# SiO2 (rutile): adjusting the biaxial strain in the (001) plane to reach a set minimum direct gap

The task in this exercise is to find the biaxial strain in the (001) plane that brings the minimum direct gap of SiO2 (rutile) to 5.8 eV, to within 0.1 eV, using r2SCAN as implemented in Quantum ESPRESSO. Before these calculations, all structures were relaxed with a different method, PBEsol. Calculations are available only at the following settings: -1.5, 0, +1.5 and +3 %.

At 0 %, the first result is 6.1 eV. Because the result is too high and one run gives no direction, we add a run at +1.5 %, which yields 5.8 eV. That value lies close enough to the target of 5.8 eV, and the search stops after two runs.